This section concerns the strain along [001] under uniaxial stress needed for the mean nearest-neighbour distance of TaNb3Ga4O16 (C2) to reach 1.9101 Å, within a tolerance of 0.0006 Å. I ran PBEsol calculations in VASP 6.6.1 at successive settings. Calculations can be carried out only at the following settings: -3.6, -2.4, -1.2 and 0 %.

My first run used 0 % and gave a value of 1.9226 Å.

It is known that stretching a crystal usually moves its atoms apart. As my value so far was too high, I moved to -1.2 %, where the calculation gave 1.9174 Å.

A linear estimate from the last two runs places the target near -2.9 %. I therefore ran at -2.4 %, the closest setting available, and obtained 1.9132 Å.

A straight line through the last two runs reaches the target at about -3.3 %. The nearest available setting is -3.6 %, which gave 1.9099 Å.

This lies within the tolerance around the target of 1.9101 Å, so I ended the search after four runs.